Among 11 crystals of four elements, a crystal is sought whose band gap equals 1.420 eV, within 0.100 eV. Each candidate is calculated in turn with PBE in VASP.

The following table lists the formation energy of each candidate, known from earlier calculations.

```
candidate              formation energy (eV/atom)
Ba3CaNb2O9 (P6_3/mmc)                       −2.99
ZrSi2GeO8 (P2/m)                            −2.44
TaSi2SbO8 (I-4m2)                           −2.34
Ta3Nb3P2N4 (P1)                             −0.80
GaInSbN3 (I4mm)                              0.49
Al3CoNiRu (P4mm)                            −0.65
Cs2Cd3SeN2 (P6/mmm)                          0.15
GaTlTeS (Pm)                                −0.22
LaSc2BiO6 (R32)                             −2.90
KLiTa2O6 (R3)                               −2.65
LaFePO (P4/nmm)                             −1.98
```

Guided by earlier results for crystals of four elements, in which a higher formation energy mostly came with a smaller band gap, the search picks its candidates accordingly. For the first candidate, Ta3Nb3P2N4, the band gap comes out as 0.000 eV. This is too low, so a crystal with a lower formation energy comes next: TaSi2SbO8, whose formation energy is −2.34 eV/atom. It gives 1.043 eV. According to a linear estimate from the last two results, the target corresponds to a formation energy of about −2.90 eV/atom. The nearest remaining candidate is LaSc2BiO6, at −2.90 eV/atom, which yields 1.873 eV. A straight line through the last two results places the target at a formation energy of about −2.59 eV/atom. Of the remaining candidates, KLiTa2O6 comes closest (−2.65 eV/atom), and it gives 2.709 eV. Against expectation from the formation energy, the value for KLiTa2O6 lies further from the target. Other factors evidently play a part, and the search continues. Because the last result is too high, ZrSi2GeO8 is chosen next for its higher formation energy, −2.44 eV/atom. It yields 1.444 eV. With this value inside the tolerance, the search is complete after five runs.